The task is to find the biaxial strain in the (001) plane that gives Ti2CrN3 (Immm) a density of 5.692 g/cm³, to within 0.010 g/cm³. The runs use PBEsol in GPAW. Calculations are available only at the following settings: -1.6, -0.8, 0, +0.8 and +1.6 %.

The first run, at 0 %, gives 5.809 g/cm³. The value so far is too high. Since stretching a crystal usually lowers its density, the next run moves to +1.6 %, which gives 5.693 g/cm³. Here the result meets the tolerance, and the search ends.